## Setting the volume per atom of Ga2Se3 (Cc) through the choice of share of Se replaced by Te

We seek the share of Se replaced by Te at which the volume per atom of Ga2Se3 (Cc) reaches 28.953 Å³ within 0.300 Å³, using calculations with PET-OMat-S+D3(BJ) in UPET. Runs exist for 0, 33.3, 66.7, 83.3 and 100 % and for no other setting.

Starting at 0 %, the result is 24.524 Å³.

The first run, at the limit of the available settings, gave too low a value. Only the settings on one side are left, and 66.7 % is tried next: 28.911 Å³. The target of 28.953 Å³ is thus met within tolerance, after two runs.